We seek the strain along [001] under uniaxial stress for which the calculated mean nearest-neighbour distance of Cu3Au5Sn8 (P2/m) equals 2.670 Å within 0.002 Å. All runs use PBEsol in VASP. The setting can take only the values -1, 0, +1 and +2 %, and each run uses one of these.

Starting at +2 %, the calculation gives 2.708 Å. So far the value is too high. It is known that stretching a crystal usually moves its atoms apart. The search therefore moves to 0 %, with the result 2.684 Å. The last two results, joined by a straight line, meet the target at about −1.2 %. At −1 %, the available setting closest to this, the result is 2.671 Å. The result lies within the tolerance of the target value, and the search stops after three runs.

The table below lists all runs described above, in the order in which they were made.

| strain (%) | mean nearest-neighbour distance (Å) |
|---|---|
| 2 | 2.708 |
| 0 | 2.684 |
| −1 | 2.671 |